The aim is to find which of 12 crystals of three elements has a Young's modulus of 28.69 GPa, within 7.00 GPa. The Young's modulus is calculated for one candidate at a time with CHGNet 0.3.0 in the chgnet package.

Earlier calculations give the volume per atom for every candidate, as shown in the following table.

```
candidate,structure,volume per atom (Å³)
Ga2BAs3,P3m1,19.909
RuWO5,Amm2,13.527
InCuTe2,I-42d,31.177
LiZnAs,half-Heusler,17.801
BaTaO3,cubic perovskite,14.111
Hf4CN3,Pm-3m,11.878
FeSbO4,I4_1md,11.523
Mg2Cd3S5,I-4m2,24.975
TiV3O8,P2/m,10.409
CdAl2O4,spinel,10.846
NiCuO4,Imma,11.276
W3MoO12,Im-3m,14.375
```

The candidates are crystals of three elements. For such crystals of three elements, earlier results link a larger volume per atom with a lower Young's modulus in most cases. The choice relies on this link.

For the first candidate, Ga2BAs3, the Young's modulus comes out as 43.84 GPa. The value exceeds the target, so the search moves to a larger volume per atom. Mg2Cd3S5, at 24.975 Å³, gives 32.93 GPa. The value falls inside the tolerance. This is the crystal the search was for.